**Data on Co4PdPt3 (Pmmm): mean nearest-neighbour distance versus pressure**

The search described below seeks the pressure at which Co4PdPt3 (Pmmm) has a mean nearest-neighbour distance of 2.5653 Å, within 0.0030 Å, with every run done with EAM in LAMMPS. Runs are available at 0, 4, 8, 12 and 16 GPa and at no other settings, which means the setting in question can only be one of these.

Starting at 0 GPa, the calculation gives 2.6101 Å.

It is known that pressure usually brings the atoms closer together. With the current value too high, this pointed the search toward 8 GPa, and the run there gave 2.5787 Å.

A straight line through the last two runs reaches the target at about 11.4 GPa, so the nearest available setting, 12 GPa, is taken next and gives 2.5638 Å.

That is close enough to 2.5653 Å to fall within the tolerance, and no further runs were needed.

The table below lists every run described above, in the order in which it was carried out.

```
pressure (GPa),mean nearest-neighbour distance (Å)
0,2.6101
8,2.5787
12,2.5638
```